At what biaxial strain in the (001) plane does ScTi3N4 (Pm-3m) arrive at a strain normal to the plane of -0.3 %, give or take 0.1 %? The search below answers this with PET-OMAD-S calculations in UPET. Runs are available at -2, -1, +1 and +2 % and at no other settings.

At +2 %, the opening run comes out at -0.6 %. It is known that a crystal that is stretched in a plane usually gets thinner across it. Since the value found so far is too low, the search shifts accordingly to -1 %, where the result is 0.4 %. A straight line through the last two runs reaches the target at about +1.1 %. The nearest available setting is +1 %, which gives -0.3 %. At +1 %, with -0.3 %, the target is reached after three runs.